Calculations with PET-OMAD-S, run in UPET, were set up to find the share of Te replaced by S at which the bulk modulus of MgTe (wurtzite) reached 56 GPa, give or take 1 GPa. Only a fixed set of settings was available for the simulations: 0, 25, 50, 75 and 100 %.

The search began at 0 %, which gave 36 GPa. The first run had used the setting at one end of the range, and its value came out too low. That left only settings on one side, so the next run used 50 %, which gave 42 GPa.

Since the last step had not gone far enough, a run at 75 % followed. It gave 49 GPa. According to a linear estimate from the last two points, the target lay at about 100 %. The run at 100 %, the nearest setting, gave 56 GPa. The value was within the tolerance of the target, which ended the search after four runs.